To find a crystal with a change in volume per atom of −1.035 % (within 0.100 %) among 11 point defects in crystals that contain sulfur, I ran PBE+D3(BJ) calculations in GPAW, one candidate after another.

Earlier calculations already give us the distance to the site's neighbours for every candidate, listed here:

```json
[
  {"candidate": "TaNbSe3S", "crystal structure": "P3m1", "defect": "Bi-doped, cell of 36 atoms", "mean distance to neighbours (Å)": 3.037},
  {"candidate": "W2SeS3", "crystal structure": "Pmm2", "defect": "Bi-doped, cell of 24 atoms", "mean distance to neighbours (Å)": 2.870},
  {"candidate": "W2Mo2Se5S3", "crystal structure": "P3m1", "defect": "Sc-doped, cell of 36 atoms", "mean distance to neighbours (Å)": 2.596},
  {"candidate": "GaS", "crystal structure": "P6_3/mmc", "defect": "Cd-doped, −2.25% biaxial strain in the (0001) plane, cell of 32 atoms", "mean distance to neighbours (Å)": 2.491},
  {"candidate": "TaMo3Te2S6", "crystal structure": "P-6m2", "defect": "Bi-doped, cell of 36 atoms", "mean distance to neighbours (Å)": 2.910},
  {"candidate": "Sn4Se3S5", "crystal structure": "P3m1", "defect": "8.33% Bi", "mean distance to neighbours (Å)": 2.829},
  {"candidate": "SnSeS", "crystal structure": "P-3m1", "defect": "As-doped, cell of 24 atoms", "mean distance to neighbours (Å)": 2.745},
  {"candidate": "MoS2", "crystal structure": "P6_3/mmc", "defect": "6.25% P", "mean distance to neighbours (Å)": 2.412},
  {"candidate": "TaW3S8", "crystal structure": "P-6m2", "defect": "4.17% Sb", "mean distance to neighbours (Å)": 2.791},
  {"candidate": "Sn4Se7S", "crystal structure": "Pm", "defect": "I-doped, cell of 24 atoms", "mean distance to neighbours (Å)": 3.049},
  {"candidate": "Pt4TeSe5S2", "crystal structure": "Cm", "defect": "25% As", "mean distance to neighbours (Å)": 2.540}
]
```

I chose candidates with one trend in mind: in earlier results for point defects in crystals that contain sulfur, those with a larger distance to the site's neighbours tend to have a larger change in volume per atom.

The search began with Bi-doped TaMo3Te2S6, giving 0.060 %. Too high, so I moved to a crystal with a smaller distance to the site's neighbours, namely As-doped SnSeS (2.745 Å), which gave −0.431 %. A linear estimate from the last two points suggests a distance to the site's neighbours of roughly 2.542 Å. The closest remaining candidate is Pt4TeSe5S2 with 25% As at 2.540 Å, which gave −0.762 %. With the result too high, I turned to Cd-doped GaS, which has a smaller distance to the site's neighbours (2.491 Å), and obtained −1.045 %. So this is the crystal in question, and the search ended after four runs.